In this example, the question is at which share of Pt replaced by Pd the lattice parameter a of Pt (fcc) reaches 3.897 Å, within 0.002 Å. To answer it, we run calculations with PBEsol in VASP. You cannot pick any value you like here. Runs are possible at 0, 37.5, 62.5, 75 and 100 %, and at no other settings.

At 75 %, the first run comes out at 3.882 Å.

The value is too low. To learn which way to move, we need a second point, so we run at 37.5 % and get 3.897 Å.

That is within the tolerance of the target, so the search is finished.